## Which of the crystals that contain cadmium meets the transverse speed of sound target

Among 11 crystals that contain cadmium, one with a transverse speed of sound of 2.8 km/s, within 0.1 km/s, is sought. Each candidate gets its own Stillinger-Weber calculation in LAMMPS.

Known mean nearest-neighbour distance of the candidates, taken from earlier calculations:

| candidate | structure | mean nearest-neighbour distance (Å) |
|---|---|---|
| Cd4HgTe4Se | P1 | 2.720 |
| Cd6Se5S | P31m | 2.583 |
| Cd3HgSe4 | P-43m | 2.622 |
| Zn3CdHg2S6 | Cm | 2.386 |
| Zn2CdTe3 | P3m1 | 2.663 |
| Cd4SeS3 | P3m1 | 2.535 |
| Cd5Te3SeS | Pm | 2.662 |
| Zn2CdS3 | P3m1 | 2.364 |
| Cd2HgSe3 | P3m1 | 2.622 |
| Cd2TeS | P3m1 | 2.599 |
| Cd3Te2S | P3m1 | 2.659 |

The choice follows earlier results for crystals that contain cadmium: those with a larger mean nearest-neighbour distance mostly have a lower transverse speed of sound.

1. Zn2CdTe3 is calculated first and gives 1.9 km/s.
2. To raise the result, the next crystal has a smaller mean nearest-neighbour distance: Zn2CdS3, at 2.364 Å. Its calculation gives 2.8 km/s.

The search ends here, with this crystal as the answer.